## Screening copper vacancies for a target defect formation energy

This search looks for a crystal with a defect formation energy of 0.832 eV, within 0.080 eV, among 14 copper vacancies. The defect formation energy is calculated with PBEsol in VASP 6.6.1, one candidate at a time.

The following table lists the maximum shift of a host atom of each candidate. These values come from earlier calculations.

| candidate | crystal structure | defect | max. shift of a host atom (Å) |
|---|---|---|---|
| AlInCu2O4 | R-3m | Cu vacancy, cell of 31 atoms | 0.072 |
| Cu2NF | P-4m2 | Cu vacancy, cell of 31 atoms | 0.267 |
| LaCu5 | P6/mmm | Cu vacancy (6-fold site), cell of 35 atoms | 0.173 |
| Al4CuRu | I422 | Cu vacancy, cell of 23 atoms | 0.064 |
| Al4CuIr | I422 | Cu vacancy, cell of 23 atoms | 0.045 |
| NiCuPt | half-Heusler | Cu vacancy, cell of 23 atoms | 0.668 |
| KCu3S2 | C2/m | Cu vacancy (10-fold site), cell of 35 atoms | 0.457 |
| ScInCu2O4 | P-3m1 | Cu vacancy, cell of 31 atoms | 0.143 |
| NiCuSi | half-Heusler | Cu vacancy, cell of 23 atoms | 0.950 |
| Mg3Cu2As2Te | P4/mmm | Cu vacancy, cell of 31 atoms | 0.333 |
| AlCuPt2 | P4/mmm | Cu vacancy, cell of 31 atoms | 0.056 |
| CuP2 | P2_1/c | Cu vacancy, cell of 23 atoms | 0.172 |
| MgCu | P4mm | Cu vacancy (14-fold site), cell of 23 atoms | 0.201 |
| ZnNiCu2 | P4/mmm | Cu vacancy, −1.6% biaxial strain in the (001) plane, cell of 31 atoms | 0.069 |

For copper vacancies, earlier results show a trend. Where the maximum shift of a host atom is larger, the defect formation energy is mostly lower. The choice of candidates follows this trend.

The Cu vacancy in ZnNiCu2 is calculated first. It gives 1.210 eV.

The value is too high. The Cu vacancy in MgCu is calculated next, because its maximum shift of a host atom of 0.201 Å is larger. The result is 0.847 eV.

This crystal meets the tolerance. The search among candidates is complete.